The task is to find the strain along [1-100] under uniaxial stress at which SnS2 (CdI2 type) has a band gap of 1.28 eV, to within 0.01 eV. The calculations use PBE+D3 in VASP 6.6.1. Keep in mind that runs are possible only at -3.6, -2.4, -1.2 and 0 %.

We begin with 0 %, which gives 1.39 eV. With the first run at one end of the range giving too high a value, the search can only continue toward the other end. The next step is −2.4 %, which yields 1.28 eV. That is within the tolerance, and the search ends here.